**Determination of the biaxial strain in the (001) plane that sets the in-plane stress of HfTiSiC (Pmn2_1)**

Target: an in-plane stress of 8.6 GPa for HfTiSiC (Pmn2_1), within 1.0 GPa. Variable: biaxial strain in the (001) plane. Method: PET-OMAD-S in UPET 0.3.1. The settings at which a run can be performed are -2.4, -1.2, +1.2 and +2.4 %, and no intermediate values are available.

At +1.2 %, the first calculation yields 4.8 GPa. The current value is too low. Since more stretching needs more tensile stress, the next run moves to +2.4 %, which gives 9.1 GPa. With this result inside the tolerance of the target, the search is complete. Between the runs, the interpolated setting for exactly 8.6 GPa is about +2.26 %.